**Finding the right pressure for a chosen minimum direct gap in CaS (rock salt)**

The aim here is to find the pressure at which CaS (rock salt) has a minimum direct gap of 2.90 eV, give or take 0.01 eV, using calculations with PBEsol+D3 in SIESTA. The calculations can only be run at a fixed set of settings, however: 0, 1, 2 and 3 GPa.

A first calculation at 0 GPa comes out at 3.00 eV. The search began at an extreme setting, and the result came out too high. That leaves settings on one side only. Trying 1 GPa next gives 2.97 eV.

A linear estimate from the last two runs points to roughly 3.3 GPa, so the next run is at 3 GPa, the nearest available, giving 2.90 eV. The result is within the tolerance, so the search finishes after three runs.